Search among crystals of space group Cm for a specified transverse speed of sound

Target: a transverse speed of sound of 1.948 km/s, within 0.100 km/s, among 12 crystals of space group Cm. Each candidate is calculated in turn with SevenNet-l3i5 in SevenNet.

Known values of the volume per atom, from earlier calculations, are as follows.

```
candidate	volume per atom (Å³)
Sc4AlGa3In2N10	11.05
Ba3PbS2O10	18.19
Ga5AsP4	21.33
MgZn3Cd2O6	13.82
Ge5Te3SeS	26.15
Sc2AlGaN4	10.49
Al5CuIr	15.08
TaNb2P2C	14.71
ZrW3Si5	15.09
ZnSnO3	13.22
NbVW2	15.94
Mg2Ti3SnO10	12.15
```

As earlier results for crystals of space group Cm show, a larger volume per atom usually means a lower transverse speed of sound. Candidates are chosen with this in mind.

1. A first calculation for Ba3PbS2O10 returns 1.325 km/s.
2. With the result too low, the search moves to ZrW3Si5, whose volume per atom is 15.09 Å³, a smaller value. It yields 2.460 km/s.
3. The next choice follows a straight line through the last two results, which reaches the target at a volume per atom near 16.49 Å³. Nearest remaining is NbVW2 (15.94 Å³), with 2.005 km/s.

NbVW2 meets the target with 2.005 km/s, after three runs.